**Tuning the band gap of WS2 (P6_3/mmc) by biaxial strain in the (0001) plane**

The aim is to find the biaxial strain in the (0001) plane at which WS2 (P6_3/mmc) has a band gap of 0.671 eV, within 0.020 eV. Method: r2SCAN in Quantum ESPRESSO. The crystal structures were relaxed beforehand with PBE+D3(BJ). The search is limited to -3, -1.5, 0, +1.5 and +3 %, as runs at other settings are not possible.

The first run, at -3 %, gives 1.063 eV. Starting at the extreme setting left a value that is too high. Every remaining setting lies on one side. The next run uses -1.5 % and gives 1.014 eV. Right direction, too short a step. The next run goes on to 0 % and gives 0.978 eV.

The last step went the right way but not far enough. At +1.5 %, further on, the result is 0.953 eV. The direction holds, so the next run continues to +3 %. It gives 0.683 eV. This meets the target of 0.671 eV within the tolerance, and the search ends after five runs.